Using PBE in VASP 6.6.1, we calculate the effective electron mass of 12 crystals of space group C2/m that contain nitrogen one by one until one reaches 0.130 mₑ, within 0.020 mₑ.

For each candidate, the band gap is already known from previous calculations:

| candidate | band gap (eV) |
|---|---|
| Sr2InSbN4 | 0.442 |
| Sc4AlInN6 | 0.912 |
| Sr2NbInN4 | 0.453 |
| Sc4In3N7 | 1.403 |
| YScGaN3 | 0.735 |
| Sc4Al3InN8 | 1.052 |
| YScInN3 | 0.928 |
| Al4GaN5 | 3.253 |
| Y2ScAl2N5 | 0.837 |
| MgGeC2N4 | 0.987 |
| AlAuC2N4 | 2.067 |
| YScIn2N4 | 1.692 |

Within crystals of space group C2/m that contain nitrogen, the effective electron mass has mostly been larger where the band gap is larger, according to earlier results. This rule, limited to crystals of space group C2/m that contain nitrogen, steers the choice of candidates. For MgGeC2N4, the first candidate, the calculated effective electron mass is 0.378 mₑ. The value is too high. A smaller band gap should help, so Sr2InSbN4 (0.442 eV) is next. Its result is 0.123 mₑ. The search ends with this crystal, after two runs.